The aim was to find the biaxial strain in the (110) plane at which the minimum direct gap of Cu2O (Pn-3m) reached 0.909 eV, within 0.007 eV. This was determined by calculations with GLLB-SC in GPAW. The crystal structures had been relaxed beforehand with PBE. Only the settings 0, +0.8, +1.6 and +2.4 % were open to calculation.

The run at 0 % came first and gave 0.994 eV.

At the outermost setting, the first run had returned a value above the target. The search continued on the one remaining side with +0.8 %, which gave 0.952 eV.

The straight line through the two most recent results crossed the target near +1.62 %. At +1.6 %, the nearest available setting, the result was 0.905 eV.

This met the tolerance, and the search stopped after three runs.